### Tuning the phonon-limited electron mobility at 300 K normal to the strained plane of CaS (rock salt) by varying the biaxial strain in the (001) plane

The task is to find the biaxial strain in the (001) plane that gives CaS (rock salt) a phonon-limited electron mobility at 300 K normal to the strained plane of 56.2 cm²/(V s) within 1.0 cm²/(V s). Each run is a PBEsol calculation in Quantum ESPRESSO. For the mobility, the bands were fitted to HSE06 in VASP, and the electron–phonon couplings come from a GGA in Quantum ESPRESSO. We can run the calculations at 0, +0.8, +1.6 and +2.4 % and at no other setting.

I started at 0 %, which gives 79.7 cm²/(V s). The first result, taken at the outermost setting, exceeded the target. The search can only move one way from there, so +1.6 % followed, giving 64.4 cm²/(V s). A straight line through the last two runs reaches the target at about +2.46 %. The nearest available setting is +2.4 %, which gives 56.1 cm²/(V s). The value is acceptably close to 56.2 cm²/(V s), so no further runs are needed.